Using PBE in GPAW 26.7.0, we calculated the band gap of one candidate at a time, looking among 12 crystals that contain barium for a value of 1.516 eV within 0.090 eV. Before the search, we gathered the formation energy of each candidate from earlier calculations:

```
candidate  structure  formation energy (eV/atom)
BaCd2SeC        P3m1                       -0.07
BaCaSn2O6       Imm2                       -2.16
BaGa4Au3      P4/mmm                       -0.48
Ba2RuSnO6     P4/mmm                       -1.92
Ba3ZnP2O      P4/mmm                       -1.24
BaTi2PbO6       I4mm                       -2.68
BaO         P6_3/mmc                       -2.46
BaCaYSbO6      F-43m                       -2.58
Ba2ZrTiO6      Fm-3m                       -3.17
Ba2HfPbO6     P4/mmm                       -2.48
BaNa2SnO4      P-6m2                       -1.65
BaNi2GePb       I4mm                       -0.30
```

For crystals that contain barium, earlier results indicated that a higher formation energy mostly went with a smaller band gap. We used this to choose among the candidates.

The first candidate was BaNi2GePb, whose band gap came out as 0.000 eV.

The last value fell short of the target, so BaNa2SnO4, with its lower formation energy of -1.65 eV/atom, was calculated next, giving 0.000 eV.

Since the value was below the target, the search moved to a lower formation energy with BaTi2PbO6, at -2.68 eV/atom, which gave 2.168 eV.

Drawing a straight line through the last two results, we estimated that the target lay at a formation energy of about -2.37 eV/atom. The closest remaining candidate was BaO (-2.46 eV/atom), which gave 2.288 eV.

Against expectation, BaO took the result further from the target. This showed that more than formation energy was involved, and the search continued. Since the last result was too high, a candidate with a higher formation energy was taken. For Ba2RuSnO6 (-1.92 eV/atom), 0.000 eV was obtained.

Treating the last two results as lying on a straight line suggested a formation energy of about -2.28 eV/atom, so BaCaSn2O6, with -2.16 eV/atom, was calculated next, yielding 1.472 eV.

This crystal met the target within the tolerance, and the search ended after six runs.